### Biaxial strain in the (010) plane as a control on the minimum direct gap of Mg2SiGeN4 (Pc)

Calculations with PBE+D3 in SIESTA 5.4.2 are used to determine the biaxial strain in the (010) plane at which Mg2SiGeN4 (Pc) has a minimum direct gap of 3.463 eV, to within 0.010 eV. Calculations are available only at the following settings: -0.75, 0, +0.75 and +1.5 %.

The search opens with a run at 0 %, which gives 3.515 eV. This is too high, and a single run does not show which way to go, so a second run is made at -0.75 %. It gives 3.553 eV. From a linear estimate based on the last two runs, the target should lie near +1.03 %. A run at the nearest available setting, +0.75 %, gives 3.457 eV. That result is close enough to the target, so no further runs are needed. In total the search took three runs.